This search looks for the strain along [110] under uniaxial stress that brings the volume per atom of GaAs (zinc blende) to 22.527 Å³ within 0.008 Å³, using LAMMPS with Tersoff. Only the following settings are available for runs: -1.5, -1, -0.5 and 0 %.

To begin, we calculate at -1 %. The result is 22.474 Å³.

We know that stretching a crystal usually gives it more volume. With the current value too low, the workflow steps to -0.5 % and obtains 22.527 Å³. Since the value is within the tolerance, the workflow stops at this point.